Search over 10 crystals that contain cobalt. Target density of states near the Fermi level: 0.22 states/eV per atom within 0.03 states/eV per atom. Each candidate is a separate PBEsol calculation in SIESTA. Table of mean nearest-neighbour distances, one per candidate, from earlier calculations:

```
candidate             mean nearest-neighbour distance (Å)
CoNi2PtSi4 (Pm)                                     2.299
CoSnSb2 (R3m)                                       2.533
CoAuSn8 (C222)                                      2.704
Ti2Co (antifluorite)                                2.474
Mn5Co4Ni (P4/mmm)                                   2.444
FeCo2Pd3 (Pmm2)                                     2.538
Fe7Co (Im-3m)                                       2.430
CoCu2 (I4/mmm)                                      2.454
CoPdO2 (R-3m)                                       1.913
Al3CoCu3 (Imm2)                                     2.488
```

Among crystals that contain cobalt, a larger mean nearest-neighbour distance mostly goes with a higher density of states near the Fermi level. This is known from earlier results. The search uses it to pick candidates.

1. CoCu2 is calculated first. It gives 0.81 states/eV per atom.
2. That is too high. Next comes a crystal with a smaller mean nearest-neighbour distance: CoPdO2, at 1.913 Å. It gives 0.22 states/eV per atom.

This is the crystal the search was for. The search ends.